We want the biaxial strain in the (111) plane at which the phonon-limited hole mobility at 300 K in the strained plane of CaTe (rock salt) comes to 106.81 cm²/(V s), give or take 4.00 cm²/(V s), and we are finding it with PBEsol in Quantum ESPRESSO. The mobility also draws on other calculations: HSE06 bands from VASP, and GGA electron–phonon couplings from Quantum ESPRESSO. Only -3, -2, -1 and 0 % are open to us as settings for the runs.

The first run, at 0 %, gives 77.32 cm²/(V s). A value that is too low from the very end of the range narrows things down to one side. Our next run therefore used −2 %, and it returned 134.71 cm²/(V s). Drawing a straight line through the last two results puts the target near −1.0 %. We ran the closest available setting, −1 %, and got 108.43 cm²/(V s). This meets the target: −1 % gives 108.43 cm²/(V s), after three runs.

All runs from this round are collected below, oldest first.

| strain (%) | phonon-limited hole mobility at 300 K in the strained plane (cm²/(V s)) |
|---|---|
| 0 | 77.32 |
| −2 | 134.71 |
| −1 | 108.43 |